Using PBEsol in VASP, we look for the pressure that brings the elastic constant C11 of TaAs (I4_1md) to 328.87 GPa, allowing a tolerance of 3.00 GPa. It should be kept in mind that the calculations were restricted to 0, 4, 8 and 12 GPa.

The search opens with a run at 0 GPa, which gives 307.78 GPa. A value that is too low at the very end of the range leaves only one direction open. The search accordingly moves to 8 GPa, where the result is 351.70 GPa.

The last two runs, joined by a straight line, point to roughly 3.8 GPa. At 4 GPa, the closest setting available, the value is 330.02 GPa. With the result now inside the tolerance, the search ends. It required three runs in all.